For ScTi3N4 (Pm-3m), we want to find the biaxial strain in the (001) plane at which the density comes to 4.948 g/cm³, within 0.020 g/cm³. We answer this with calculations using PBE in VASP 6.6.1. Only the following settings are open to us for calculations: -2, -1, 0, +1 and +2 %. Any answer must come from one of these.

The first run, at 0 %, gives 5.070 g/cm³. At this point the result is too high. Here a basic fact helps us: stretching a crystal usually lowers its density. Following it, we choose +1 % for the next run and obtain 4.989 g/cm³. We moved in the right direction, but not far enough. So we go on to +2 % and get 4.911 g/cm³. The search stops here with no match. A straight line between the results for +1 % and +2 % reaches 4.948 g/cm³ at about +1.5 %, but those two neighbouring settings are the nearest we can use, and neither result is within the tolerance. The closer one is +2 %, at 4.911 g/cm³.